At which strain along [010] under uniaxial stress does the uniaxial stress of Ga4AsP3 (Cm) come to -1.8 GPa? The tolerance is 0.4 GPa. Runs are done with PBE in VASP. The available settings are -3, -1.5, +1.5 and +3 %. No others can be run.

First setting +3 %. The value comes out as 3.5 GPa. The result is too high. From physics, more stretching needs more tensile stress. That points to +1.5 % as the next setting. +1.5 % gives 1.8 GPa.

The last two points on a straight line give about -1.7 % for the target. The run goes to -1.5 %, the nearest option, and gives -1.9 GPa. This is within the tolerance. The search ends here.